**Finding the thickness of a film with (001) faces that gives Pt2Ir (Immm) a chosen density of states near the Fermi level**

The aim here is a density of states near the Fermi level of 1.77 states/eV per atom for Pt2Ir (Immm), to within 0.02 states/eV per atom, by adjusting the thickness of a film with (001) faces. Each trial is a calculation with PBE in Quantum ESPRESSO. The calculations can only be carried out at a fixed set of settings, namely 4.2, 8.3, 12.5 and 16.7 Å.

Starting at 12.5 Å, the calculation returns 1.84 states/eV per atom. Since the result lies above the target and one run says nothing about the trend, a second run follows at 8.3 Å. The result is 2.01 states/eV per atom. The last step went the wrong way, so the next run is at 16.7 Å, on the other side. It gives 1.78 states/eV per atom. This run, at 16.7 Å, gives 1.78 states/eV per atom and meets the target. In all, three runs were needed.